Goal of this workflow: a density of 6.44 g/cm³ (within 0.02 g/cm³) for MoSi2 (I4/mmm), reached by adjusting the biaxial strain in the (001) plane. Each run is a PBEsol calculation in VASP. Only the following settings are available for runs: -2, -1, 0, +1 and +2 %.

The first run, at 0 %, gives 6.34 g/cm³. We know that stretching a crystal usually lowers its density. With the current value too low, the workflow steps to -1 % and obtains 6.44 g/cm³. The result falls within the tolerance, which completes the search.